## Matching a wanted density within a set of crystals of two elements

The question was which of 12 crystals of two elements had a density of 4.3 g/cm³, within 0.3 g/cm³. The density was calculated with PBE in VASP 6.6.1, one candidate at a time. The mean atomic mass of each candidate was already known and is listed in the following table.

```
candidate  structure  mean atomic mass (u)
Pr2B           P-62m                  97.5
BaY           P4/mmm                 113.1
MgS        rock salt                  28.2
ZrH3           Im-3m                  23.6
MgS            P-3m1                  28.2
Na2N       CdI2 type                  20.0
CsBi3         I4/mmm                 190.0
MgS         P4_12_12                  28.2
OsTe            I4mm                 158.9
Si2As         P4/mbm                  43.7
BaS4          P4/mmm                  53.1
SiSb           P-3m1                  74.9
```

The selection was guided by earlier results for crystals of two elements, in which the density was mostly higher where the mean atomic mass was higher.

1. For CsBi3, the first candidate, the density was 8.6 g/cm³.
2. As the value was above the target, Pr2B was calculated next, having a lower mean atomic mass, 97.5 u. It gave 6.1 g/cm³.
3. This was too high, so a crystal with a lower mean atomic mass was taken next: BaS4, whose mean atomic mass was 53.1 u. It gave 2.7 g/cm³.
4. A straight line through the two most recent results met the target at a mean atomic mass of about 74.0 u. Since SiSb came nearest with 74.9 u, it was taken next and gave 4.3 g/cm³.

The crystal examined last was accordingly the one being looked for.